# Setting the mean nearest-neighbour distance of PtS (P4_2/mmc) by means of biaxial strain in the (001) plane

The mean nearest-neighbour distance of PtS (P4_2/mmc) depends on the biaxial strain in the (001) plane. The aim is a value of 2.333 Å, within 0.001 Å. The runs use PBE in VASP. Calculations are available only at -3, -2, -1 and 0 %.

Run 1 is at -1 % and gives 2.328 Å. A result that is too low calls for a change of setting. The change is chosen because stretching a crystal usually moves its atoms apart. 0 % is taken next. It yields 2.333 Å. The target of 2.333 Å is reached within the tolerance. The search ends after two runs.